Searching crystals that contain lithium for a target effective electron mass

The task: find one of 8 crystals that contain lithium whose effective electron mass is 0.40 mₑ, within 0.03 mₑ. We calculate candidates one by one with LDA in VASP 6.6.1.

We already know the band gap of every candidate from earlier calculations. Here they are.

<table>
<tr><th>candidate</th><th>band gap (eV)</th></tr>
<tr><td>Li2O (Pn-3m)</td><td>2.8</td></tr>
<tr><td>Li2NbSbO6 (R-3)</td><td>2.9</td></tr>
<tr><td>RbLiTa2O6 (Pmm2)</td><td>2.0</td></tr>
<tr><td>LiAsSe2 (Cm)</td><td>0.3</td></tr>
<tr><td>Li2SN2O5 (C2)</td><td>1.2</td></tr>
<tr><td>Li2HfMoO6 (R-3)</td><td>2.2</td></tr>
<tr><td>LiZnSb (P6_3mc)</td><td>0.5</td></tr>
<tr><td>Li8SnO6 (P6_3cm)</td><td>2.5</td></tr>
</table>

We draw on earlier results for crystals that contain lithium. In these, a larger band gap mostly means a larger effective electron mass. That steers the choice.

LiAsSe2 goes first. It gives 0.07 mₑ.

Below the target. Next comes Li2SN2O5, with a larger band gap of 1.2 eV. It gives 1.58 mₑ.

A straight line through the last two results puts the target at a band gap of about 0.5 eV. LiZnSb comes nearest among those left, with 0.5 eV. It gives 0.12 mₑ.

We stop the search after three runs. The results and the rule behind the search say that the wanted crystal should have a band gap between 0.5 eV and 1.2 eV. None of the untried candidates lies there. Among the crystals tried, LiZnSb comes closest, at 0.12 mₑ.